## Si (P6_3/mmc): reaching a target volume per atom by varying the share of Si replaced by Sn

For Si (P6_3/mmc), we look for the share of Si replaced by Sn that brings the volume per atom to 20.07 Å³, allowing a tolerance of 0.60 Å³. Each run is a PBEsol calculation in the unnamed code. Keep in mind that runs are possible at 0, 12.5, 50, 75 and 100 % and at no other settings.

The first run, at 75 %, gives 30.70 Å³.

The result exceeds the target, and we do not yet know which way to go. So we try 50 %, where the value is 26.92 Å³.

By a linear estimate through the last two runs, the target lies near 5 %. The run at 0 %, the nearest available setting, gives 20.03 Å³.

This value is close enough to the target, so the search is finished.

The following table gathers every run discussed so far, listed in the order in which they were performed.

<table>
<tr><th>share replaced (%)</th><th>volume per atom (Å³)</th></tr>
<tr><td>75</td><td>30.70</td></tr>
<tr><td>50</td><td>26.92</td></tr>
<tr><td>0</td><td>20.03</td></tr>
</table>